Which pressure gives Si (P6_3/mmc) the wanted volume per atom

Here is how I found the pressure at which Si (P6_3/mmc) has a volume per atom of 19.9 Å³, to within 0.1 Å³. All runs were done with revPBE in GPAW. Runs are possible only at 0, 2, 4 and 8 GPa, so that is the set of settings to choose from.

My starting point was 0 GPa, and the result there was 20.8 Å³.

The value so far was too high, and since pressure lowers the volume per atom, the next setting had to lie on the side that corrects this. I chose 4 GPa, which gave 19.9 Å³.

Since this lies within the tolerance, the search was complete after two runs.